For BaMgMnO3 (Imm2), the band gap should reach 1.191 eV, within 0.008 eV. The biaxial strain in the (010) plane needed is found with PBE in VASP. The choice is limited to -3, -2, -1 and 0 %, since runs are possible only there.

The search starts at -2 %, which gives 1.159 eV. A second run is needed to find the direction, as the value is too low. At -1 % it gives 1.118 eV. Through the last two results, a straight line meets the target at about -2.8 %, so the next run is at -3 %. It gives 1.195 eV. This meets the target of 1.191 eV within the tolerance after three runs.